# Biaxial strain in the (0001) plane and the density of Y (hcp)

At which biaxial strain in the (0001) plane does the density of Y (hcp) reach 4.399 g/cm³, within 0.010 g/cm³? We answer this with PBE calculations in CP2K. Only the settings -1.2, 0, +1.2 and +2.4 % are available for runs.

We start at 0 % and obtain 4.480 g/cm³.

The current result is too high, and stretching a crystal usually lowers its density. The search therefore moves to +1.2 % and obtains 4.403 g/cm³.

The result lies within the tolerance, and the search ends after two runs.